### Searching among crystals that contain selenium for a chosen maximum zone-centre phonon frequency without LO shift

Here we search among 12 crystals that contain selenium for a crystal with a maximum zone-centre phonon frequency without LO shift of 318.3 cm⁻¹, give or take 10.0 cm⁻¹. Each candidate is calculated separately with r2SCAN+D3(BJ) in GPAW. For each candidate the mean atomic mass is known in advance, as the following table shows.

| candidate | structure | mean atomic mass (u) |
|---|---|---|
| Ga2TeSe | P6_3mc | 86.50 |
| LiPSe2 | C2/m | 48.96 |
| Al2SeS | P-3m1 | 41.25 |
| Zn3HgSe2S2 | P3m1 | 77.35 |
| GeSn2Se6 | P-31m | 87.10 |
| Ga4Te3Se | Pm | 92.58 |
| GaSe | R3m | 74.35 |
| K2Ag2TeSe | P4mm | 83.42 |
| SeC | Pnma | 45.49 |
| WTeSe | P-3m1 | 130.14 |
| Na2Ag2TeSe | P4mm | 78.05 |
| Ga2SeS | P-3m1 | 62.62 |

Earlier work on crystals that contain selenium shows a trend that helps here, since a higher mean atomic mass tends to come with a lower maximum zone-centre phonon frequency without LO shift. Following this trend, we can pick the next candidate more sensibly.

To get started, we calculate Na2Ag2TeSe and obtain 177.9 cm⁻¹. Since the result is too low, the next candidate should have a lower mean atomic mass. Ga2SeS, at 62.62 u, gives 354.4 cm⁻¹. From a linear estimate based on the last two results, the target lies at a mean atomic mass of about 65.78 u. Among those left, GaSe is nearest (74.35 u) and gives 318.1 cm⁻¹. Since this result falls within the tolerance, we have found the crystal that matches 318.3 cm⁻¹, after three runs.